Using LDA in VASP, we calculate the work function of 13 films with (100) faces that contain oxygen one after another until one reaches 5.05 eV within 0.08 eV.

We collect the mean nearest-neighbour distance of the candidates, taken from earlier calculations, in the following table.

| candidate | crystal structure | film | mean nearest-neighbour distance (Å) |
|---|---|---|---|
| Bi2TeO2(100) | I4/mmm | 5.9 Å | 2.4231 |
| NbWO4(100) | Cmmm | 13.9 Å | 1.9561 |
| V5S2O8(100) | – | 11 Å, S at the surface | 1.8837 |
| VIrO4(100) | Cmmm | 9.4 Å | 1.8771 |
| SiPbO4(100) | Pmn2_1 | 4.5 Å | 1.8186 |
| V5Se2O8(100) | – | 11 Å, Se at the surface | 1.9019 |
| LaRhO3(100) | Pnma | 8.6 Å | 2.0593 |
| Ca2CuCl2O2(100) | I4/mmm | 3.8 Å | 2.2332 |
| MoSnO4(100) | Cmmm | 6.6 Å | 1.9660 |
| VO2(100) | P4_2/mnm | 6.8 Å | 1.7995 |
| Li3AlMo2O6(100) | C2/m | 9.0 Å | 1.9192 |
| TiWO4(100) | I-4m2 | 7.7 Å | 1.8813 |
| Mg2ZnO3(100) | P2_1/m | 10.2 Å | 1.9651 |

For films with (100) faces that contain oxygen, earlier results link a larger mean nearest-neighbour distance to a smaller work function in most cases, which directs the search.

The first candidate, V5S2O8(100), gives 5.80 eV. Since the result is too high, the next candidate has a larger mean nearest-neighbour distance. For LaRhO3(100) (2.0593 Å), we obtain 4.43 eV. The straight line through the last two results meets the target at a mean nearest-neighbour distance of about 1.9798 Å, so MoSnO4(100), with 1.9660 Å, comes next. It gives 4.78 eV. A linear estimate from the last two points suggests a mean nearest-neighbour distance near 1.8940 Å. The closest remaining candidate is V5Se2O8(100), at 1.9019 Å, giving 5.09 eV. This crystal is the one sought, and the search ends.